Matching a target formation energy within a set of crystals of space group P4/mmm

The task is to find, among 11 crystals of space group P4/mmm, a crystal whose formation energy is −0.4037 eV/atom within 0.1000 eV/atom. We use r2SCAN in VASP 6.6.1 and calculate one candidate after the other.

For each candidate, the mean nearest-neighbour distance is known from earlier calculations, as shown in the table.

```
candidate  mean nearest-neighbour distance (Å)
CoNi6Pd                                 2.4612
Ta3Ru                                   2.7839
Ca2ZrTaO6                               2.1792
In6Pd                                   2.9164
Cs2YAgI6                                3.1831
BaHfAl2O6                               1.9904
SrCa2AsN                                2.6165
CaCrO2                                  2.0973
Mn2CoPt                                 2.5492
Ge2SnTe3                                3.0094
BaHf2PbO6                               2.2420
```

Among crystals of space group P4/mmm, earlier results show the formation energy mostly rising with the mean nearest-neighbour distance: a larger mean nearest-neighbour distance usually means a higher formation energy. This guides the search. The first candidate is In6Pd, and its formation energy comes out as −0.1530 eV/atom. That is too high, so the next candidate should have a smaller mean nearest-neighbour distance: Ta3Ru, with 2.7839 Å. It gives −0.3083 eV/atom. This is within the tolerance, so this crystal is the one we were looking for.